The question is at which pressure the lattice parameter a of ScNbAs2 (P-6m2) reaches 3.5557 Å, within 0.0100 Å. I answered it with SevenNet-0+D3(BJ) calculations in SevenNet. The settings available to me are 0, 2.5, 5, 7.5 and 10 GPa, and nothing in between.

At 2.5 GPa, the first result is 3.6586 Å. Right now the value is too high. Since pressure usually shortens the lattice parameters, I moved to 5 GPa. The value there is 3.6111 Å.

From the last two runs, a linear estimate gives about 7.9 GPa. The closest available choice is 7.5 GPa. The result there is 3.5556 Å. That is within the tolerance, so the search stops here.

I have put every run in the table below, in order.

| pressure (GPa) | a (Å) |
|---|---|
| 2.5 | 3.6586 |
| 5 | 3.6111 |
| 7.5 | 3.5556 |